It is asked at which share of Ga replaced by B the Poisson's ratio of GaAs (zinc blende) reaches 0.244, within 0.003. The question is answered by calculations with PBEsol in VASP. The settings open to calculation are restricted to 0, 25, 50, 75 and 100 %.

The search is begun at 75 %, where 0.191 is obtained. Because the value is too low and the direction of the required change is not yet known, a second calculation is performed at 100 %. The result is 0.152. A linear estimate from the last two runs places the target at about 41 %. The run is therefore made at 50 %, the nearest available setting, and yields 0.217.

A straight line through the last two runs reaches the target at about 29 %. The nearest available setting is 25 %, which gives 0.235. The direction of the last step was correct, but its size was too small. At 0 %, further along, 0.243 is obtained. The deviation from the target of 0.244 is within the tolerance, so the search stops here, after five runs in all.